# Finding the biaxial strain in the (001) plane that gives MgZnCd2O4 (Amm2) a chosen density

For MgZnCd2O4 (Amm2), we search for the biaxial strain in the (001) plane that brings the density to 5.556 g/cm³, accepting any result within 0.006 g/cm³. All runs use MACE-MPA-0 in MACE 0.3.16. Runs are available at -3.6, -2.4, -1.2 and 0 % and at no other settings.

The search opens with a run at 0 %, which gives 5.426 g/cm³. The value obtained so far is too low. Since stretching a crystal usually lowers its density, the next run uses -2.4 %, which gives 5.504 g/cm³. A straight line through the last two runs reaches the target at about -4.0 %. The nearest available setting is -3.6 %, which gives 5.554 g/cm³. That is within the tolerance, and the search stops here, after three runs in total.